### Search over biaxial strain in the (001) plane for a set volume per atom of SrNbO3 (cubic perovskite)

SrNbO3 (cubic perovskite): which biaxial strain in the (001) plane gives a volume per atom of 13.28 Å³, to within 0.02 Å³? Calculations with MACE-MPA-0 in MACE should answer this. We are restricted to -2.25, -1.5, -0.75 and 0 %. Any other setting cannot be run.

At 0 % the result is 13.57 Å³. -0.75 % next, because the value is too high and stretching a crystal usually gives it more volume. Result: 13.42 Å³.

From a linear estimate the target lies at about -1.45 %. The run at -1.5 %, as near as is available, gives 13.28 Å³. This is close enough to 13.28 Å³, so the search ends here, after three runs.